**Looking through crystals of space group P4/mmm that contain rhodium for a given lattice parameter a**

The goal is a lattice parameter a of 2.9367 Å, within 0.0600 Å, found among 13 crystals of space group P4/mmm that contain rhodium. The lattice parameter a of each candidate is calculated in turn with LDA in GPAW.

The mean atomic mass of every candidate is already known and listed below.

```
candidate,mean atomic mass (u)
Al2RhIr,87.3
AlCuRh2,74.1
Al2CuRh,55.1
NbAg2Rh,102.9
PtRh,149.0
NbRh,97.9
Al4CoRh,45.0
VRh,76.9
NbRhIr2,145.1
Al4Ni2AgRh,54.5
NbAlRh2,81.4
NbCo2Rh,78.4
TiAl5Rh,40.8
```

Earlier results for crystals of space group P4/mmm that contain rhodium show that those with a higher mean atomic mass mostly have a smaller lattice parameter a. We use this to choose the next candidate. The search opens with VRh, whose lattice parameter a is 2.6790 Å. The result is too low. We move to Al2CuRh, whose mean atomic mass is lower at 55.1 u, and get 2.9416 Å. That matches 2.9367 Å within the tolerance, so this is our crystal.